# Which share of As replaced by Sb gives Ga2In2As3P (C2) the lattice parameter a I wanted

I wanted to find the share of As replaced by Sb at which Ga2In2As3P (C2) has a lattice parameter a of 13.150 Å, give or take 0.040 Å, and used PBE in VASP to get there. I can only run the calculations at 0, 33.3, 66.7 and 100 %, so the answer has to come from one of those settings.

At 33.3 % the first calculation gives 13.322 Å. That is too high, and one run doesn't tell me which way to go, so I made a second run at 66.7 %. It gives 13.565 Å.

Linearly, the last two runs point to about 10 %. I used 0 %, the nearest available setting, which comes out at 13.132 Å. This is close enough to 13.150 Å, so no further runs were needed.